### Crystals of four elements: screening by minimum direct gap

For 14 crystals of four elements, the question is which one has a minimum direct gap of 1.96 eV within 0.20 eV. Runs use r2SCAN with VASP 6.6.1, one crystal at a time. Structures used here come from an earlier relaxation with PBEsol. Candidates listed with their known mean atomic mass:

| candidate | structure | mean atomic mass (u) |
|---|---|---|
| Li2WGeO6 | P4/m | 36.6 |
| Mg2SiSnO6 | R3 | 29.1 |
| NbInGe2O6 | P4/mmm | 44.9 |
| ScAl2In2N5 | R3m | 39.9 |
| Al2GaInN4 | Cm | 36.8 |
| Ti2SnPbO6 | Fm-3m | 51.8 |
| Cd4Te2SeS | R3m | 102.0 |
| CdCu2SnS4 | I-4 | 60.8 |
| BaAl2SnO6 | I-42m | 40.6 |
| ZrHfTiO6 | P3m1 | 46.0 |
| Mg4ZrTiO8 | C2/m | 26.0 |
| LiTi2BiO6 | R3 | 40.8 |
| NaLaHf2O6 | Amm2 | 61.5 |
| CaZnC2O6 | R-3 | 22.5 |

Within crystals of four elements, earlier data link a higher mean atomic mass with a smaller minimum direct gap in most cases. This guides the choice, and the rule is not applied beyond crystals of four elements.

First candidate: Mg4ZrTiO8, giving 3.44 eV. Too high: the search moves to a higher mean atomic mass, choosing NbInGe2O6 (44.9 u). The result is 1.85 eV. This crystal is the one sought, and the search ends after two runs.